**The band gap of WMo3Te8 (Imm2) as a function of biaxial strain in the (001) plane: search for the target value**

Sought is the biaxial strain in the (001) plane at which WMo3Te8 (Imm2) has a band gap of 0.448 eV, within 0.010 eV. Calculations with rev-vdW-DF2 in VASP 6.6.1 are used. Calculations can be carried out only at -3.6, -2.4, -1.2 and 0 %.

A first run is made at 0 %, giving 0.728 eV.

The opening run at the outermost setting gave too high a value. The search was accordingly continued on the only side left, with -1.2 %, for which 0.661 eV was obtained.

The direction was right, but the change was too small. At -3.6 %, further on, 0.446 eV is obtained.

The result at -3.6 %, 0.446 eV, meets the target of 0.448 eV. Three runs were needed in total.